Finding a suitable minimum direct gap among crystals that contain aluminium

The aim is to find, among 15 crystals that contain aluminium, a crystal with a minimum direct gap of 0.942 eV, allowing 0.100 eV. Calculations with r2SCAN in GPAW 26.7.0 are done for one candidate after another.

The formation energy of every candidate is already known from earlier calculations and is collected below.

| candidate | structure | formation energy (eV/atom) |
|---|---|---|
| AlAgW2O8 | P2/c | −2.2546 |
| LaScAl2O6 | P4/mmm | −3.3446 |
| SrAlGeH | P3m1 | −0.6064 |
| AlInAs2 | Pmn2_1 | −0.5064 |
| Al4As3P | P-43m | −0.6605 |
| SrAl2As2 | P6_3/mmc | −0.8260 |
| AlCd2AgTe4 | I-42m | −0.5026 |
| ZnAl2O4 | spinel | −2.8669 |
| Mg2AlCuSe4 | I-42m | −1.0979 |
| AlGa6InSb8 | F-43m | −0.2392 |
| AlCuSeS | P-4 | −0.8649 |
| YScAlN3 | Amm2 | −1.5664 |
| BaZrAl2O6 | I-42m | −3.1395 |
| Al4Sb2AsP | Cm | −0.4195 |
| Y3ScAl2N6 | Pmmm | −1.4662 |

Earlier results for crystals that contain aluminium show that those with a higher formation energy mostly have a smaller minimum direct gap. This trend guides the choice among the candidates.

For Al4As3P, the first candidate, the calculated minimum direct gap is 1.714 eV. As the value is too high, the next candidate should have a higher formation energy. For AlGa6InSb8, with −0.2392 eV/atom, the calculation gives 0.403 eV. From a linear estimate based on the last two results, the target should lie at a formation energy near −0.4124 eV/atom. The nearest remaining candidate, Al4Sb2AsP at −0.4195 eV/atom, gives 0.880 eV. That crystal meets the target within the tolerance, so the search concludes here, having taken three runs.